**Finding the biaxial strain in the (0001) plane at which AlIn3Sb4 (R3m) reaches a target density**

For AlIn3Sb4 (R3m), we searched for the biaxial strain in the (0001) plane yielding a density of 5.15 g/cm³ within 0.02 g/cm³, with each run calculated at the PBEsol level in VASP. Runs can be carried out only at 0, +1.5, +3 and +4.5 %, with no intermediate settings.

We began at 0 %, which yields 5.36 g/cm³. So far the value is too high. It is known that stretching a crystal usually lowers its density, and the search therefore continues with +3 %, for which we obtain 5.14 g/cm³.

This agrees with the target of 5.15 g/cm³ within the tolerance, and the search therefore ends here. Interpolation between the runs places the setting for exactly 5.15 g/cm³ at roughly +2.86 %.